**A search among crystals of space group P-6m2 for a wanted maximum zone-centre phonon frequency without LO shift**

Among 13 crystals of space group P-6m2, which one has a maximum zone-centre phonon frequency without LO shift of 174.83 cm⁻¹, within 30.00 cm⁻¹? To answer this, we calculate the maximum zone-centre phonon frequency without LO shift with PET-OMAD-S+D3(BJ) in UPET 0.3.1, one candidate after another.

The table below gives the volume per atom of each candidate, taken from earlier calculations.

```
candidate  volume per atom (Å³)
WMoSe4                    18.75
WMoTe2S2                  19.34
WMo3S8                    16.34
Be2GaN2Cl                  9.64
AlBAsN                    14.73
Cd2BrCl3                  29.13
AlB5As6                   18.65
Sr2IBr3                   45.73
Zn2BrCl3                  23.68
NaTaSeS                   17.73
YHSe                      15.39
B2PN                      13.14
WMoS4                     16.40
```

The choice is guided by a trend. For crystals of space group P-6m2, those with a larger volume per atom mostly show a lower maximum zone-centre phonon frequency without LO shift.

The starting candidate is NaTaSeS. The value obtained is 377.73 cm⁻¹. The value is too high. A larger volume per atom is called for, so Zn2BrCl3 comes next (23.68 Å³). The result is 310.56 cm⁻¹. Too high. We move to a larger volume per atom and select Cd2BrCl3, with 29.13 Å³. There the value is 311.08 cm⁻¹. Against expectation, Cd2BrCl3 moved away from the target. The volume per atom is a useful guide, but not a complete one. We proceed. Since the value exceeds the target, the next candidate should have a larger volume per atom. This is Sr2IBr3, at 45.73 Å³, which yields 188.01 cm⁻¹. This crystal meets the requirement, and the search ends.